# Finding a crystal with a chosen minimum direct gap among crystals that contain germanium

Here we have 9 crystals that contain germanium, and we look for one with a minimum direct gap of 2.098 eV, within 0.070 eV. The minimum direct gap is calculated for one candidate at a time with RPBE in ABINIT. Keep in mind that the structures were first relaxed with PBEsol, and only then were the values calculated with another method. Before we start, the table shows the known mean atomic mass of every candidate.

| candidate | mean atomic mass (u) |
|---|---|
| Si3GeO8 (Pmmm) | 24 |
| GeSnO3 (cubic perovskite) | 48 |
| HfGe3O8 (C2/m) | 44 |
| Si7Ge (Pmm2) | 34 |
| Hf3GeO8 (P-4m2) | 61 |
| SiGe (P3m1) | 50 |
| GeSiO3 (cubic perovskite) | 30 |
| TiGe3O8 (C2/m) | 33 |
| TiGeO3 (cubic perovskite) | 34 |

Earlier results tell us something useful about crystals that contain germanium: when the mean atomic mass is higher, the minimum direct gap is mostly smaller. This guides which candidate we pick.

Our first candidate, SiGe, gives 0.879 eV.

The value is below the target. We move to a lower mean atomic mass and pick TiGeO3, with 34 u, which gives 2.258 eV.

Too high. So we look for a higher mean atomic mass and choose HfGe3O8, at 44 u. Its result is 2.141 eV.

So this is the crystal we were looking for, and the search stops here after three runs.